## Finding the share of Na replaced by Li that gives Na6CdBr8 (Fm-3m) the wanted lattice parameter a

To find out at which share of Na replaced by Li the lattice parameter a of Na6CdBr8 (Fm-3m) equals 11.11 Å within 0.04 Å, a series of PBEsol runs was made in SIESTA 5.4.2. The available runs cover 0, 33.3, 50, 83.3 and 100 %, and nothing in between or beyond.

Starting at 0 %, we get 11.85 Å. An extreme setting was tried first. The value there is too high. Only one direction is left open. Setting 50 % is run next. It yields 11.43 Å. A straight line through the last two runs reaches the target at about 88 %. The nearest available setting is 83.3 %, which gives 11.11 Å. That is within the tolerance, so the search stops here.

Here are all the runs described above, in the order they were made.

| share replaced (%) | a (Å) |
|---|---|
| 0 | 11.85 |
| 50 | 11.43 |
| 83.3 | 11.11 |